Which of 14 crystals of three elements has a mean nearest-neighbour distance of 2.47 Å, within 0.03 Å? We calculate the mean nearest-neighbour distance candidate by candidate with PBEsol in the unnamed plane-wave code.

The mean atomic mass is already known for every candidate. The table lists it:

| candidate | structure | mean atomic mass (u) |
|---|---|---|
| Na2TiO3 | C2/c | 24 |
| FeNiAu2 | P4/mmm | 127 |
| ZnCd3O4 | Pm-3m | 58 |
| Zr2TiN | P6_3/mmc | 61 |
| TiNbN2 | R3m | 42 |
| PbTiO3 | I4/mcm | 61 |
| AgNbO3 | C2/m | 50 |
| LuMoO4 | Cmmm | 56 |
| AlIn2Sb3 | Imm2 | 104 |
| Sr3GeO | Pm-3m | 70 |
| LuAgTe2 | I4/mcm | 135 |
| ScIn3N4 | P3m1 | 56 |
| PrGa3Pt | I-4m2 | 109 |
| VGe2Sn | Pmm2 | 79 |

Among crystals of three elements, a higher mean atomic mass mostly goes with a larger mean nearest-neighbour distance, according to earlier results. We use this to pick the next candidate.

We begin with LuAgTe2 and find 3.12 Å. Since the result is too high, we go to a lower mean atomic mass: VGe2Sn, at 79 u, gives 2.56 Å. The last two results define a line that meets the target at a mean atomic mass of roughly 70 u. We choose Sr3GeO, with 70 u, and get 2.71 Å. The result for Sr3GeO moves away from the target, against the rule of thumb. The mean atomic mass is not all that counts. We continue the search. To lower the result, we pick AgNbO3, whose mean atomic mass is lower at 50 u. The calculation gives 1.98 Å. Too low. Next comes Zr2TiN, with a higher mean atomic mass of 61 u. We obtain 2.45 Å. This crystal is the one the search looks for, and the search ends after five runs.